To find the pressure at which CoNiSiGe (Pmmm) attains a lattice parameter a of 2.770 Å, within 0.002 Å, we performed a series of PBEsol calculations with VASP. Since runs are possible only at 0, 3, 6, 9 and 12 GPa, the answer is restricted to these values.

Starting at 0 GPa, we obtain 2.813 Å.

It is known that pressure usually shortens the lattice parameters. As the current result was too high, this pointed to 6 GPa as the next setting, and the run there gave 2.789 Å.

From a linear estimate through the previous two runs, the target should lie at about 10.8 GPa. The closest setting that can be used is 12 GPa, and it gives 2.769 Å.

This value lies within the tolerance, so the search was complete after three runs.